**Finding a crystal with a chosen bulk modulus among crystals of space group Pm-3m**

Which of these 11 crystals of space group Pm-3m has a bulk modulus of 152.8 GPa, within 6.0 GPa? I calculate the bulk modulus one candidate at a time, with SevenNet-l3i5 in SevenNet.

The mean nearest-neighbour distance of every candidate is already known from earlier calculations. I list them here.

| candidate | mean nearest-neighbour distance (Å) |
|---|---|
| Sc3AlN4 | 2.219 |
| Ca3ZnO4 | 2.365 |
| VCo3N | 2.008 |
| Co4N | 2.017 |
| Te3Se5 | 2.970 |
| La3GaO | 2.733 |
| MnIn4Ni8Re3 | 2.571 |
| Mn3In4Ni8Re | 2.608 |
| Ba3PbO | 3.008 |
| YTi3N | 2.354 |
| Sc3InN | 2.423 |

Earlier results for crystals of space group Pm-3m show that those with a larger mean nearest-neighbour distance mostly have a lower bulk modulus. I use this to choose candidates.

Te3Se5 comes first. It gives 71.5 GPa. That is below the target. Next is MnIn4Ni8Re3, with a smaller mean nearest-neighbour distance of 2.571 Å. Result: 151.4 GPa. That matches 152.8 GPa, so the search ends here.